### The transverse speed of sound of crystals of two elements and a search for a target value

There are 15 crystals of two elements to choose from, and the one wanted has a transverse speed of sound of 7.8 km/s, to within 0.2 km/s. Its transverse speed of sound is found by calculations with vdW-DF-cx in SIESTA, done for one candidate after another.

Earlier calculations give the volume per atom for every candidate, as shown in the following table.

| candidate | volume per atom (Å³) |
|---|---|
| YAl3 (Cu3Au type) | 19.1 |
| HfIr3 (Cu3Au type) | 15.2 |
| ZrN (rock salt) | 11.9 |
| ZrO2 (P4_2/nmc) | 11.2 |
| BN (wurtzite) | 6.0 |
| CaAl2 (P6/mmm) | 22.2 |
| FeRh (CsCl type) | 13.2 |
| VFe (CsCl type) | 11.5 |
| SeS (C2) | 22.5 |
| MgTe (rock salt) | 26.6 |
| Rh2P (antifluorite) | 14.0 |
| MgSe (zinc blende) | 27.1 |
| SiC (P6_3mc) | 10.6 |
| MgS (P6_3mc) | 23.4 |
| ScGa3 (Cu3Au type) | 17.1 |

Earlier results for crystals of two elements show that those with a larger volume per atom mostly have a lower value of the transverse speed of sound. This was used to guide the choice of candidates.

ScGa3 is calculated first, with a result of 2.6 km/s. This is too low, so the next candidate has a smaller volume per atom: BN, with 6.0 Å³. It gives 10.5 km/s. A linear estimate points to a volume per atom of about 9.8 Å³. Among the remaining crystals, SiC is closest (10.6 Å³). For it, 7.7 km/s is found. The result is within the tolerance, which means this crystal is the answer, found after three runs.